To find where the mean nearest-neighbour distance of Si4SnC5 (R3m) equals 1.888 Å within 0.002 Å, we vary the biaxial strain in the (10-10) plane and calculate each setting with PET-MAD-S 1.6 in UPET 0.3.1. We compute this quantity only at -1.5, -0.75, 0, +0.75 and +1.5 %.

The first run, at +0.75 %, gives 1.911 Å. With the current value too high, we turn to −0.75 %, because stretching a crystal usually moves its atoms apart. This run yields 1.892 Å. Since the step points in the right direction but is too small, the next run is at −1.5 %. It yields 1.882 Å. The results for −1.5 % and −0.75 % enclose the target of 1.888 Å, but the available settings do not allow a closer approach. The nearest result comes from −0.75 % and equals 1.892 Å. Linear interpolation gives an estimate of about −1.05 % for the target.